### Dependence of the mean nearest-neighbour distance of Ga4Sb3P (P-43m) on share of Ga replaced by Al

At what share of Ga replaced by Al does Ga4Sb3P (P-43m) have a mean nearest-neighbour distance of 2.5169 Å, within 0.0006 Å? Calculations with r2SCAN in VASP answer this. Of all possible settings, only 0, 25, 50, 75 and 100 % are covered by calculations.

The search begins at 25 %, with a result of 2.5119 Å. Too low, and with only one point the trend is unknown. A run at 0 % gives 2.5116 Å. Since the result moved the wrong way, 50 %, on the opposite side, is tried next and gives 2.5144 Å. Drawing a straight line through the two latest results puts the target near 95 %. At 100 %, the nearest setting, the result is 2.5234 Å. On a straight line through the previous two results the target falls at about 64 %. Running at 75 %, the nearest setting, gives 2.5168 Å. With that, the result lies within the tolerance, and the search stops after five runs.